### Lattice parameter c of Cu2SeS (P3m1) as a function of pressure: locating a target value

This section determines, by PBEsol calculations in SIESTA, the pressure that brings the lattice parameter c of Cu2SeS (P3m1) to 16.127 Å with a tolerance of 0.030 Å. The set of permitted settings is limited to 0, 5, 10, 15 and 20 GPa, and any run must use one of these.

A first calculation at 0 GPa returns 16.879 Å. The value so far is too high. Since pressure usually shortens the lattice parameters, the next setting lies on the side this indicates, and 10 GPa gives 16.399 Å.

On a linear estimate from the two most recent runs, the target lies near 15.7 GPa. A run at 15 GPa, the nearest available setting, gives 16.222 Å. The last two points, joined by a straight line, meet the target at around 17.7 GPa. Taking the nearest available setting, 20 GPa, the result is 16.072 Å. Linear interpolation between the results for 15 GPa and 20 GPa reaches the target of 16.127 Å at about 18.2 GPa, which is not an available setting. Neither neighbour lies within tolerance, and the nearer result is that of 20 GPa, at 16.072 Å.